At which pressure does the mean nearest-neighbour distance of Zr3Ti5Si8 (Pmm2) reach 2.6390 Å, within 0.0010 Å? Calculations with PBE in VASP answer this. Only the settings 0, 2, 4 and 6 GPa are available for a run, and the search stays within them.

We start at 0 GPa and obtain 2.6537 Å. The current result is too high. Since pressure usually brings the atoms closer together, the next run moves to 4 GPa, which gives 2.6388 Å. With this value inside the tolerance, no further run is needed. Exactly 2.6390 Å would correspond to about 3.95 GPa, interpolating between the runs.